### Locating the biaxial strain in the (0001) plane at which Fe2Ni (CdI2 type) attains a required density

The aim here is to find the biaxial strain in the (0001) plane for which Fe2Ni (CdI2 type) has a density of 8.36 g/cm³, to within 0.03 g/cm³. Calculations were carried out with LAMMPS at the EAM level. Runs are available at -2, -1, 0, +1 and +2 % and at no other settings.

The first run, at 0 %, gives 8.25 g/cm³.

Given that stretching a crystal usually lowers its density, and that the value found so far is too low, the search continues at -1 %. The result there is 8.38 g/cm³.

This meets the target within the tolerance, and the search is therefore complete.

Interpolation between the calculated points suggests that exactly 8.36 g/cm³ corresponds to approximately -0.85 %.